This page records a search among 11 crystals that contain arsenic for a bulk modulus of 69 GPa (tolerance 2 GPa). Each candidate was calculated individually with PBEsol as implemented in the unnamed code. Values of the volume per atom from earlier calculations are available for all candidates and are shown in the table.

\begin{tabular}{lr}
\hline
candidate & volume per atom (Å³) \\
\hline
In6SbAsP4 (C222) & 27.24 \\
AlInSbAs (P3m1) & 28.59 \\
Zn2Si2SbAs3 (C2) & 22.64 \\
AlAs (NiAs type) & 18.00 \\
Al4SbAs3 (Pm-3m) & 19.42 \\
In3AsN2 (I-4m2) & 19.06 \\
In4Bi3As (P-43m) & 35.30 \\
In4BiAs3 (P-43m) & 30.45 \\
In2BAsP2 (Cm) & 20.64 \\
B4AsP3 (R3m) & 12.03 \\
In2SbAs (Pmm2) & 31.30 \\
\hline
\end{tabular}

Among crystals that contain arsenic, a larger volume per atom has in earlier results mostly gone together with a lower bulk modulus, and the search makes use of this.

A first calculation on Al4SbAs3 yields 81 GPa. The value lies above the target. Zn2Si2SbAs3, whose volume per atom is larger at 22.64 Å³, is therefore calculated next and gives 69 GPa. The result falls within the tolerance, so this crystal is the one that was looked for, and the search ends after two runs.